This work finds, by PET-OMat-S calculations with UPET, the biaxial strain in the (001) plane for which the density of TiSi2 (Cmcm) equals 4.046 g/cm³ to within 0.006 g/cm³. Runs are available at -0.75, 0, +0.75 and +1.5 % and at no intermediate values.

The first run, at 0 %, gives 4.000 g/cm³. The value so far is too low. Since stretching a crystal usually lowers its density, the next run uses -0.75 % and gives 4.042 g/cm³. The result agrees with the target of 4.046 g/cm³ within the tolerance, and the search is complete.